Search among films that contain silicon for a specified ionisation energy

To find which of 11 films that contain silicon reaches an ionisation energy of 6.5 eV (within 0.1 eV), candidates were run one by one with r2SCAN in VASP.

From earlier calculations, the mean nearest-neighbour distance of each candidate is:

```
candidate       crystal structure    film  mean nearest-neighbour distance (Å)
SiO2(001)                  rutile   6.7 Å                                1.699
Si2N2O(010)                Cmc2_1   5.5 Å                                1.627
Ge2SiN4(010)               P2_1/m   7.6 Å                                1.735
CdSiTeC(11-20)                R3m   3.9 Å                                2.034
SiGe2C(11-20)                P3m1   7.1 Å                                2.046
Li2SiO3(110)               Cmc2_1   4.7 Å                                1.684
ZrSiGe2O8(010)               Cmmm   9.6 Å                                1.822
TiSiC2(11-20)                P3m1   4.9 Å                                1.865
Mg2Si(111)           antifluorite  14.6 Å                                2.712
ZrSiS(100)                 P4/nmm   7.0 Å                                2.522
HfSiO4(110)              I4_1/amd   9.3 Å                                1.711
```

Within films that contain silicon, the mean nearest-neighbour distance and the ionisation energy have tended to move in opposite directions: those with a larger mean nearest-neighbour distance mostly have a lower ionisation energy. This informs the choice. ZrSiS(100) was calculated first and gives 4.9 eV. Since the result falls short, SiGe2C(11-20) is chosen for its smaller mean nearest-neighbour distance of 2.046 Å. Result: 4.8 eV. Contrary to the trend, SiGe2C(11-20) moves the result away from the target. The search proceeds with mean nearest-neighbour distance as a rough guide only. Since the result falls short, Si2N2O(010) is chosen for its smaller mean nearest-neighbour distance of 1.627 Å. Result: 6.6 eV. The crystal meets the requirement, so no further candidates are checked. Total: three runs.